At which pressure does the shear modulus of BP (zinc blende) reach 174.90 GPa, within 1.00 GPa? We answer this with PBEsol calculations in Quantum ESPRESSO. Runs can be carried out at 0, 5, 10 and 20 GPa but not in between or beyond these settings.

Our first run is at 0 GPa and gives 163.29 GPa.
Next came 5 GPa, which gave 169.51 GPa. It was chosen because the first run, made at the outermost setting, had produced a value that was too low, leaving only the settings on one side.
From a linear estimate based on the last two runs, the target lies at about 9.3 GPa. Running at 10 GPa, the nearest available setting, yields 174.99 GPa.
With the result inside the tolerance around the target of 174.90 GPa, the search is complete.

The table below lists all of these runs in the order in which they were made.

| pressure (GPa) | shear modulus (GPa) |
|---|---|
| 0 | 163.29 |
| 5 | 169.51 |
| 10 | 174.99 |